## Picking a crystal by substitution energy from sulfur-doped crystals

I look among 15 sulfur-doped crystals for one with a substitution energy of 1.7 eV, to within 0.2 eV. Each candidate is calculated in turn with MACE-MPA-0 in MACE. From earlier calculations I already have the distance to the site's neighbours of each candidate:

```
candidate   crystal structure                                                             defect  mean distance to neighbours (Å)
GaSb              zinc blende                                          S-doped, cell of 32 atoms                           2.5315
In3SbP2                  P3m1  S-doped, +2% biaxial strain in the (0001) plane, cell of 24 atoms                           2.6859
In4As2PN                   Cm                                          S-doped, cell of 32 atoms                           2.7268
Y2CBrN3                  Cmmm                                          S-doped, cell of 28 atoms                           2.5876
AlIn5N6                  P3m1                                          S-doped, cell of 48 atoms                           2.5064
MgAl2O4                  Cmcm                                          S-doped, cell of 70 atoms                           2.2122
Li7TaO6                    R3                                          S-doped, cell of 56 atoms                           2.3078
Ti2AlC               P6_3/mmc                                          S-doped, cell of 32 atoms                           2.2722
In6SbAs2P3               P31m                                          S-doped, cell of 36 atoms                           2.7018
ScN                 rock salt                                          S-doped, cell of 32 atoms                           2.4243
Sn3Te2Se                P-3m1                                          S-doped, cell of 24 atoms                           3.0291
Al3GaIn2N6               P3m1                                          S-doped, cell of 36 atoms                           2.3240
Si2GeN4                  Imma                                          S-doped, cell of 28 atoms                           2.1796
Sc8P3I3                  C2/m                                          S-doped, cell of 28 atoms                           2.5148
HfTaNb2N4                P3m1                                          S-doped, cell of 32 atoms                           2.3737
```

Earlier results for sulfur-doped crystals show that those with a larger distance to the site's neighbours mostly have a lower substitution energy. I use this to choose the next candidate. I start with S-doped Si2GeN4: 3.5 eV. Above target, so I go to S-doped HfTaNb2N4, with a larger distance to the site's neighbours of 2.3737 Å, and get 2.8 eV. Taking the last two results as a straight line, the target lies at a distance to the site's neighbours near 2.6787 Å, so I calculate S-doped In3SbP2 (2.6859 Å) next: -0.8 eV. A straight line through the last two results puts the target at a distance to the site's neighbours of about 2.4691 Å. Of the candidates left, S-doped AlIn5N6 is nearest (2.5064 Å), and it gives 0.2 eV. Too low, so next a crystal with a smaller distance to the site's neighbours: S-doped ScN, at 2.4243 Å. It gives 0.8 eV. No match found. I made five runs in total. The data so far and the search rule suggest the crystal should have a distance to the site's neighbours from 2.3737 Å to 2.4243 Å, but every candidate left untried falls outside that range. The closest was S-doped ScN (0.8 eV).